## Searching crystals of space group Cmmm for a chosen band gap

We look for the crystal among 14 crystals of space group Cmmm whose band gap is 3.752 eV, within 0.090 eV, and calculate the band gap of one candidate at a time with PBE in SIESTA. The crystal structures rest on a relaxation with r2SCAN, carried out before the present calculations. We already know the mean atomic mass of every candidate and list it below.

| candidate | mean atomic mass (u) |
|---|---|
| YNbO4 | 41 |
| W2MoSe9 | 98 |
| Al7InN8 | 26 |
| LaNbO4 | 49 |
| Sc7InN8 | 34 |
| Al4SbAs2P | 51 |
| TaAl | 104 |
| TaWMo4 | 125 |
| ScNbO4 | 34 |
| LuNbO4 | 55 |
| ZrTi2Pb3O9 | 64 |
| In4SbAs2P | 95 |
| Sc3InN4 | 38 |
| HfGe3O8 | 44 |

The search draws on a trend among crystals of space group Cmmm: in earlier results, those with a higher mean atomic mass mostly show a smaller band gap. A calculation for TaAl, the first candidate, yields 0.000 eV. Since the value is too low, the search moves to Sc7InN8, whose mean atomic mass is lower at 34 u. Its result is 0.244 eV. The result falls short of the target. We turn to a crystal with a lower mean atomic mass, Al7InN8 with 26 u, and obtain 3.700 eV. This meets the target of 3.752 eV, so this crystal is the one sought.